### Pressure needed to reach a target lattice parameter c for Zr2HfO6 (I4/mmm)

Using SIESTA 5.4.2 with vdW-DF-cx, we look for the pressure at which the lattice parameter c of Zr2HfO6 (I4/mmm) comes to 15.1711 Å, to within 0.0060 Å. Runs are possible only at 0, 1.5, 3, 4.5 and 6 GPa.

A first calculation at 0 GPa returns 15.2319 Å.

The value so far is too high. Since pressure usually shortens the lattice parameters, the next run moves to 1.5 GPa, which gives 15.2033 Å.

A straight line through the last two runs reaches the target at about 3.2 GPa. The nearest available setting, 3 GPa, gives 15.1748 Å.

The target of 15.1711 Å is met within the tolerance, and the search is complete after three runs.